Calculations with WC in GPAW are used, one candidate at a time, to find which of 11 crystals that contain indium reaches a band gap of 1.112 eV, allowing 0.060 eV.

The following table gives, for each candidate, the mean nearest-neighbour distance obtained in earlier calculations.

```
candidate,structure,mean nearest-neighbour distance (Å)
InNiCu2,F-43m,2.58
In4PN3,P-43m,2.23
InP,wurtzite,2.54
In2SbAs,P3m1,2.68
InBO3,R-3c,1.54
Rb2InAuBr6,Fm-3m,2.94
ScInPN,P3m1,2.25
KInSe2,P-4m2,2.74
ScInN2,P3m1,2.11
In2SbP,P3m1,2.62
ZrInAu,half-Heusler,2.78
```

Earlier results for crystals that contain indium point to a tendency for the band gap to be smaller when the mean nearest-neighbour distance is larger, and the search makes use of this.

The calculation for In4PN3, the first candidate, yields a band gap of 0.000 eV. The value is too low, which points to a smaller mean nearest-neighbour distance. The next choice, InBO3 at 1.54 Å, yields 2.885 eV. The last two results, taken on a straight line, point to a mean nearest-neighbour distance of about 1.96 Å, so ScInN2 is chosen, whose mean nearest-neighbour distance of 2.11 Å is closest among those left. It gives 1.438 eV. The search ends here without a match. Taken together, the results so far and the rule that guided the search place the mean nearest-neighbour distance of the wanted crystal between 2.11 Å and 2.23 Å, yet none of the untried candidates falls in that range. The closest value found was that of ScInN2, at 1.438 eV.